Search over biaxial strain in the (0001) plane for the target in-plane stress of NiBiO3 (R3c)

For NiBiO3 (R3c), we vary the biaxial strain in the (0001) plane and calculate the in-plane stress with PBEsol in VASP until it meets 1.945 GPa, within 0.300 GPa. Our setup supports runs at -1, -0.5, +0.5 and +1 % only.

The search begins at −1 %, with a result of −3.049 GPa. The current result is too low, and more stretching needs more tensile stress. The next run therefore uses −0.5 % and yields −1.559 GPa. A straight line through the last two runs reaches the target at about +0.68 %. The nearest available setting is +0.5 %, which gives 1.382 GPa. The last step moved in the right direction but not far enough, so the next run goes further, to +1 %. It gives 2.817 GPa. The target of 1.945 GPa lies between the results for +0.5 % and +1 %, which are neighbouring settings, but neither result falls within the tolerance. The closest is +0.5 %, with 1.382 GPa. A straight line between the two results reaches the target at about +0.70 %.

The following table collects every run from this report in the order of execution.

| strain (%) | in-plane stress (GPa) |
|---|---|
| −1 | −3.049 |
| −0.5 | −1.559 |
| 0.5 | 1.382 |
| 1 | 2.817 |